Among 12 crystals that contain sodium, find one with a minimum direct gap of 4.31 eV to within 0.10 eV. Each candidate needs its own PBEsol calculation in GPAW. The geometries come from an earlier relaxation with r2SCAN.

The table below gives the known mean atomic mass of each candidate.

| candidate | structure | mean atomic mass (u) |
|---|---|---|
| NaPSe2 | C2/m | 53 |
| NaLaHfPbO6 | F-43m | 64 |
| NaInW2O8 | I-4 | 53 |
| K5NaTe3 | P-62m | 67 |
| NaBiTe2 | R-3m | 122 |
| NaBr | rock salt | 51 |
| NaYO2 | R-3m | 36 |
| Na2Te | antifluorite | 58 |
| NaPb2BiO6 | P4mm | 74 |
| NaReO4 | I4_1/a | 46 |
| NaZr2BiO6 | P4mm | 51 |
| NaLuSeS | I4_1md | 77 |

Earlier work on crystals that contain sodium helps here. In those crystals, the minimum direct gap mostly falls as the mean atomic mass rises. So we pick candidates accordingly.

Na2Te comes first. Its minimum direct gap is 2.03 eV.

Too low. The next candidate should have a lower mean atomic mass. We take NaReO4 (46 u), which gives 3.51 eV.

A straight line through the last two results puts the target at a mean atomic mass of about 40 u. Of the candidates left, NaYO2 comes nearest, at 36 u, and it gave 4.32 eV.

So this crystal is the one sought. We stop here.